### Selecting from crystals that contain fluorine by their volumes per atom

This section searches 8 crystals that contain fluorine for one with a volume per atom of 26.039 Å³, to within 0.400 Å³. Candidates are calculated one at a time with PBE+D3(BJ) in CP2K.

The following table gives the mean atomic mass of each candidate, which is known beforehand.

```
candidate  structure  mean atomic mass (u)
Cs5RbF6        P-3m1                  72.0
CsP4F13          I-4                  28.0
CsAgF2          R-3m                  69.7
RbF        rock salt                  52.2
Ba4Cl5F3          Pm                  65.3
RbIF2           R-3m                  62.6
Tl4AsF          R-3m                 151.9
Na2LiF3         Immm                  18.3
```

Among crystals that contain fluorine, earlier results show that those with a higher mean atomic mass mostly also have a larger volume per atom. This trend guided the choice of candidates.

As a starting point, Tl4AsF is calculated, giving a volume per atom of 26.974 Å³.

Since the result lies above the target, the next candidate should have a lower mean atomic mass. This is Cs5RbF6, with 72.0 u, and its calculation gives 26.868 Å³.

With the result too high, Ba4Cl5F3 is chosen next for its lower mean atomic mass of 65.3 u. It gives 26.214 Å³.

With this result the search is complete: this crystal is the one that was looked for, and it took three runs to find it.